### Finding the strain along [100] under uniaxial stress that gives ZrHfN2 (P4/mmm) a target volume per atom

Using VASP 6.6.1 with r2SCAN, we search for the strain along [100] under uniaxial stress at which ZrHfN2 (P4/mmm) has a volume per atom of 11.83 Å³, to within 0.01 Å³. Runs can be done at -2, -1, 0, +1 and +2 %, but not at any setting in between or beyond.

The search begins at 0 %, with a result of 11.77 Å³.
The value we have is too low, and we know that stretching a crystal usually gives it more volume. That points us to +1 %. This run gives 11.82 Å³.
That is close enough to the target of 11.83 Å³, so the search ends after two runs.